Picking one of the crystals of space group Pm by its effective electron mass

The search runs over 12 crystals of space group Pm. The target effective electron mass is 0.364 mₑ, within 0.010 mₑ. One candidate at a time gets a PBEsol calculation in ABINIT.

From earlier calculations, we already know the band gap of each candidate. Here they are.

```
candidate	band gap (eV)
Sc2AlIn3N6	1.7
AlGaIn6P8	0.7
ZrSiGeSnO8	1.8
AlGaIn2N4	0.6
RbNa3Li4O4	2.5
Al2GaInO6	2.5
AlGa4In3P8	1.0
Si2Ge3SnN8	2.2
Ga4SeS3	1.6
Al4SeS3	1.7
AlGa2InAs2P2	0.4
In4SeS3	0.7
```

Here is a rule of thumb for crystals of space group Pm. When the band gap is larger, the effective electron mass is mostly larger, too. Earlier results support this, and we use it to choose. Take Al4SeS3 first. It gives 0.961 mₑ. The value is above the target. Next comes a crystal with a smaller band gap: AlGa2InAs2P2, at 0.4 eV. Its result is 0.078 mₑ. Below target. We go to AlGa4In3P8, with its larger band gap of 1.0 eV, and get 0.117 mₑ. The value is below the target. Next comes a crystal with a larger band gap: Ga4SeS3, at 1.6 eV. Its result is 0.358 mₑ. That result falls inside the tolerance. The search ends here with this crystal, after four runs.